Finding the thickness of a film with (11-20) faces at which NiAs (NiAs type) reaches a target mean nearest-neighbour distance

Using PBE in VASP, we search for the thickness of a film with (11-20) faces at which the mean nearest-neighbour distance of NiAs (NiAs type) equals 2.3635 Å within 0.0020 Å. In this exercise, calculations are limited to 3.6, 5.5, 7.3 and 9.1 Å.

The first run, at 5.5 Å, gives 2.3508 Å.

The value lies below the target, and one run alone does not show the direction. So we also calculate at 9.1 Å and get 2.3627 Å.

We are within the tolerance now, so the search stops here after two runs.